### Selecting one of the crystals of space group P-4m2 that contain molybdenum by its maximum atomic spin moment

Target: a maximum atomic spin moment of 1.886 μB ± 0.020 μB. Candidates: 8 crystals of space group P-4m2 that contain molybdenum. Method: PBE, VASP 6.6.1, one candidate per run.

For each candidate, the mean nearest-neighbour distance is already available from previous calculations, as follows.

| candidate | mean nearest-neighbour distance (Å) |
|---|---|
| La2FeMoGe2 | 2.7553 |
| Ca2FeMoBi4 | 3.0126 |
| Ta2MoSiO8 | 1.9791 |
| La2FeMoSn2 | 2.9032 |
| Co4Ni3Mo | 2.4955 |
| FeCo3Pt3Mo | 2.6232 |
| La2FeMoSi2 | 2.6989 |
| La2FeMoPb2 | 2.9553 |

Within crystals of space group P-4m2 that contain molybdenum, the mean nearest-neighbour distance and the maximum atomic spin moment have so far tended to rise together, those with a larger mean nearest-neighbour distance mostly having a larger maximum atomic spin moment. This informs the selection.

Ca2FeMoBi4 is calculated first, giving a maximum atomic spin moment of 2.489 μB. Above target. Next: Co4Ni3Mo, smaller mean nearest-neighbour distance (2.4955 Å). Result: 1.876 μB. This crystal meets the target of 1.886 μB, which concludes the search after two runs.